The runs below search 14 crystals that contain caesium for one with a formation energy of -3.26 eV/atom, within 0.07 eV/atom. Candidates are taken in turn, and each is calculated with PBE+U in VASP 6.6.1. Values of the volume per atom for all candidates, taken from earlier calculations, appear in the following table.

```
candidate,structure,volume per atom (Å³)
Cs4NiCu3F12,Im-3m,15.43
CsRb2FeF5,P4/mbm,21.71
CsZrFeF7,Cmcm,16.14
Cs2CoSe2O6,C2/m,18.39
Cs3TmFe2O6,Pnnm,21.27
CsVSe2O8,P321,18.92
Cs2NaMnF6,C2/m,18.28
Cs4SrMn3F12,R-3m,19.92
Cs2TiMn3F12,R-3m,18.27
CsFe2O3,C2/m,18.90
CsRb2Co3F9,C2,16.60
CsTiFeF6,Imma,17.25
Cs6Co2O5,P4_2/mnm,26.29
Cs2Rb2Co2O5,C2/c,21.66
```

For crystals that contain caesium, earlier results show that the volume per atom and the formation energy mostly rise together, with a larger volume per atom usually meaning a higher formation energy. This pattern guided which candidates were tried.

1. The search begins with CsZrFeF7, and the calculation gives -3.49 eV/atom.
2. The result is too low. A crystal with a larger volume per atom is chosen next, namely CsTiFeF6, with 17.25 Å³, and the calculation gives -3.22 eV/atom.

This crystal is the one that was looked for, and the search stopped here.